Task: among 17 crystals of two elements, find one with a density of 7.14 g/cm³, within 0.20 g/cm³. Method: PET-MAD-S 1.6+D3(BJ). Program: UPET. One candidate per run. The candidates, with their known mean atomic mass:

| candidate | structure | mean atomic mass (u) |
|---|---|---|
| ScF3 | ReO3 type | 25.49 |
| SiSn | zinc blende | 73.40 |
| ZrS3 | P2_1/m | 46.85 |
| SiSn | wurtzite | 73.40 |
| ZrSe2 | CdI2 type | 83.06 |
| In2Te5 | Cmc2_1 | 123.95 |
| TiBr4 | C2/c | 73.50 |
| In2O3 | R-3c | 55.53 |
| Ga3Fe | P4_2/mnm | 66.25 |
| TeCl4 | I4_1/amd | 53.88 |
| BaSe | rock salt | 108.15 |
| MgO | Pm-3n | 20.15 |
| BiI3 | P-31m | 147.42 |
| ScN | zinc blende | 29.48 |
| Ga2Se5 | C2/m | 76.33 |
| SrF2 | fluorite | 41.87 |
| LuF3 | P-3c1 | 57.99 |

Earlier results for crystals of two elements show a trend. Those with a higher mean atomic mass mostly have a higher density. This guides the choice of candidates.

Run 1 is for LuF3. It gives 8.94 g/cm³. Too high. So the next candidate has a lower mean atomic mass. This is ScF3, at 25.49 u. Result: 2.60 g/cm³. A straight line through the last two results puts the target at a mean atomic mass of about 48.76 u. Of the candidates left, ZrS3 comes nearest with 46.85 u, and it gives 3.73 g/cm³. The result is too low. Next is a crystal with a higher mean atomic mass: In2O3, with 55.53 u. It gives 7.30 g/cm³. It meets the target of 7.14 g/cm³ within the tolerance. The search stops after four runs.